Finding the biaxial strain in the (001) plane that gives MgSiO3 (C2/c) a target volume per atom

The task is to find the biaxial strain in the (001) plane at which MgSiO3 (C2/c) has a volume per atom of 11.11 Å³, to within 0.02 Å³. The calculations use PBE in Quantum ESPRESSO 7.5. Our choice is restricted to -0.75, 0, +0.75 and +1.5 %, because these are the only settings at which a run can be done.

We start at 0 % and obtain 11.18 Å³.

So far the result is too high. We know that stretching a crystal usually gives it more volume, and this tells us which side to move to. The next setting is -0.75 %, and it gives 11.07 Å³.

The target of 11.11 Å³ falls between the results for -0.75 % and 0 %, but both miss it by more than the tolerance. Of the two, -0.75 % is closer, giving 11.07 Å³. Interpolating linearly between them, we would reach 11.11 Å³ at about -0.48 %.